Using LDA in VASP, we searched for the strain along [100] under uniaxial stress giving a uniaxial stress of -5.2 GPa for Si2N2O (Cmc2_1), to within 0.5 GPa. The search was limited to the settings for which runs were possible, namely -2, -1, +1 and +2 %.

A first run at +1 % gave 2.8 GPa.

The result so far was too high. It is known that more stretching needs more tensile stress, so -2 % was chosen next and gave -5.4 GPa.

This met the target of -5.2 GPa within the tolerance after two runs in total.

By interpolation, the setting for exactly -5.2 GPa was about -1.93 %.